At which pressure does BaSe (rock salt) reach a longitudinal speed of sound of 3.995 km/s, within 0.020 km/s? We answer this with PBEsol calculations in VASP. We can run at 0, 1.5, 3 and 6 GPa only.

At 0 GPa, the first result is 3.720 km/s. Since the opening run used a limiting setting and its value was too low, only one side is left to try. Running 1.5 GPa next gives 3.865 km/s. Next, a linear estimate: about 2.8 GPa. The nearest available setting is 3 GPa, and it gives 3.988 km/s. Since this falls within the tolerance, no further run is needed.